Searching films with (010) faces that contain antimony for a target maximum atomic spin moment

We now ask which of 8 films with (010) faces that contain antimony has a maximum atomic spin moment of 3.35 μB, within 0.04 μB, calculating the maximum atomic spin moment for one candidate at a time with PBE in VASP 6.6.1.

Before starting, we list the mean nearest-neighbour distance of each candidate, which is known from earlier calculations.

\begin{tabular}{lrrr}
\hline
candidate & crystal structure & film & mean nearest-neighbour distance (Å) \\
\hline
FeSb2(010) & Pnnm & 6.5 Å & 2.554 \\
Fe3Sn2Sb4(010) & – & 10 Å, Sn at the surface & 2.552 \\
Fe3Sb4P2(010) & – & 10 Å, P at the surface & 2.362 \\
Fe3Sb4As2(010) & – & 10 Å, As at the surface & 2.464 \\
Fe2Sb3As(010) & – & 13 Å, As at the surface & 2.469 \\
Fe2Sb3P(010) & – & 13 Å, P at the surface & 2.409 \\
Fe2SnSb3(010) & – & 13 Å, Sn at the surface & 2.548 \\
CrSb2(010) & Pnnm & 13.8 Å & 2.731 \\
\hline
\end{tabular}

Among films with (010) faces that contain antimony, a larger mean nearest-neighbour distance has mostly gone together with a larger maximum atomic spin moment in earlier results. We use this trend to decide which candidate to try next.

For the first candidate, FeSb2(010), the maximum atomic spin moment comes to 1.72 μB. Since the value is too low, the search turns to a larger mean nearest-neighbour distance, choosing CrSb2(010) (2.731 Å). It gives 3.37 μB. The result lies close enough to the target of 3.35 μB, and this crystal is therefore the one sought.